### Finding the pressure at which ScCuS2 (P3m1) reaches a target lattice parameter c

The target for ScCuS2 (P3m1) is a lattice parameter c of 6.0072 Å, within 0.0060 Å. The setting to find is the pressure, and PBE calculations in SIESTA are used for it. Calculations can be done at 0, 1.5, 3 and 6 GPa and at no other setting.

The search begins at 0 GPa, with a result of 6.0727 Å. The value so far is too high. Since pressure usually shortens the lattice parameters, the next setting to try is 1.5 GPa. It gives 6.0381 Å. A straight line through the last two runs reaches the target at about 2.8 GPa. The nearest available setting is 3 GPa, which gives 6.0050 Å. Good enough. The search is finished.

Here are the runs from this text, listed in order.

| pressure (GPa) | c (Å) |
|---|---|
| 0 | 6.0727 |
| 1.5 | 6.0381 |
| 3 | 6.0050 |